We search 13 crystals that contain selenium for a band gap of 2.21 eV, within 0.08 eV. Each candidate needs its own calculation. These use evGW@r2SCAN in VASP 6.6.1. The atomic positions and cells had already been relaxed with PBEsol.

For all candidates, the mean atomic mass is known in advance. It is listed below.

| candidate | structure | mean atomic mass (u) |
|---|---|---|
| Al2HgSe2 | R-3m | 82 |
| AlGaHgSe2 | C2/m | 91 |
| ZnHgSeS | P3m1 | 94 |
| Ga2HgSe2 | R-3m | 100 |
| NaInCd2Se4 | I-42m | 85 |
| Mg3Be2Se4S | I-4m2 | 44 |
| InCd2AgSe4 | I-42m | 95 |
| Zn2Be3CdTe3Se3 | P31m | 74 |
| Y2Se3 | P-3m1 | 83 |
| Be2Cd3Se4S | I-4m2 | 70 |
| ZnBeTeSe | P3m1 | 70 |
| HgPbSeS | P3m1 | 130 |
| LiInCd2Se4 | I-42m | 83 |

Earlier data on crystals that contain selenium help here. In these, the band gap is mostly smaller where the mean atomic mass is higher. This tells us which candidate to try. The first candidate is NaInCd2Se4. Its band gap comes out as 2.31 eV. We are above the target. Next is AlGaHgSe2, with a higher mean atomic mass of 91 u. Its result is 2.18 eV. The value agrees with 2.21 eV within the tolerance. So this crystal is the one we wanted.